This search looks for the share of Lu replaced by Sc that gives LuMg (CsCl type) a volume per atom of 23.4 Å³, within 0.1 Å³. All runs use PET-OMAD-S in UPET. The choice is limited to 0, 33.3, 66.7 and 100 %. Runs at other settings are not possible.

First setting 0 %. The value comes out as 24.6 Å³. An extreme setting was used for the first run. The value it gave was too high. The search can only move one way from there. 33.3 % came next. It gave 24.0 Å³.

The last two points on a straight line give about 67 % for the target. The run goes to 66.7 %, the nearest option, and gives 23.4 Å³. The target was 23.4 Å³. This result is within the tolerance. No further runs are needed.